Which of these 13 crystals of three elements has an effective hole mass of 0.681 mₑ, within 0.100 mₑ? We find out by calculating one candidate after another with r2SCAN+rVV10 in VASP. The geometries come from an earlier relaxation with PBEsol, not from the method used for the values. For every candidate, the band gap is available from earlier calculations. They are listed below.

```
candidate  structure  band gap (eV)
YAlN2           R-3m           1.10
SrWS4         I4_1/a           1.33
AlAgTe2        I-42d           1.66
HfGeO4         I-4m2           3.51
CaPbF4          R-3m           4.92
NaReO4        I4_1/a           3.82
RbInTe2       I4/mcm           1.39
Zn2GeO3           Cm           1.69
Tl2BrF        P4/mmm           1.47
HfTiO4         I-4m2           2.63
Zn5Se2S3         R3m           2.01
Si2GeN4          R3m           3.08
SnTeO4          Cmmm           0.78
```

In earlier results for crystals of three elements, band gap and effective hole mass mostly rise together: a larger band gap, a larger effective hole mass. That tells us where to look. Starting with SrWS4, we get an effective hole mass of 1.259 mₑ. Too high. So next a crystal with a smaller band gap: SnTeO4, whose band gap is 0.78 eV. It gives 0.621 mₑ. That fits, so the search stops with this crystal after two runs.